Setting the volume per atom of Al2CoNi (P4/mmm) by varying the pressure

At which pressure does the volume per atom of Al2CoNi (P4/mmm) reach 11.288 Å³, within 0.020 Å³? Calculations with PET-OMAD-S in UPET answer this. Runs can only be done at 0, 1.5, 3, 4.5 and 6 GPa. Nothing in between is available.

We start at 1.5 GPa and obtain 11.398 Å³. We know that pressure lowers the volume per atom. With the value so far too high, the next setting to try is 3 GPa. It gives 11.300 Å³. This lies within the tolerance, and the search ends.